Using SevenNet-l3i5 in SevenNet, candidates from 13 crystals of space group C2/m are calculated one after the other until one has a formation energy within 0.1000 eV/atom of -2.1535 eV/atom.

From earlier runs, the mean nearest-neighbour distance of each candidate is as follows.

```
candidate    mean nearest-neighbour distance (Å)
NiCuAg2Sn4                                 2.652
K2AgF4                                     2.338
TiO2                                       1.866
Ta2WC3                                     2.199
Cs4TlF5                                    2.941
LuY5Ta2O14                                 2.103
Ba2Bi2Se3O2                                2.516
Bi4PIO4                                    2.427
Ta2CrC3                                    2.144
Co4Ir                                      2.495
Mg4Zn3O7                                   2.125
KTaO3                                      2.077
Sb4PClO4                                   2.282
```

Guiding the choice: in earlier results for crystals of space group C2/m, those with a larger mean nearest-neighbour distance mostly had a higher formation energy. Co4Ir is calculated first and gives 0.0487 eV/atom. Above target, so the next pick is TiO2, whose mean nearest-neighbour distance, 1.866 Å, is smaller. Result: -3.0560 eV/atom. The two most recent results, joined by a straight line, point to a mean nearest-neighbour distance of roughly 2.049 Å. KTaO3, with 2.077 Å, is the nearest remaining candidate, and its calculation gave -2.6536 eV/atom. A linear estimate from the last two results places the target near a mean nearest-neighbour distance of 2.339 Å. The closest remaining candidate is K2AgF4 (2.338 Å), which gives -2.1262 eV/atom. This is the crystal we were looking for, so the search stops here.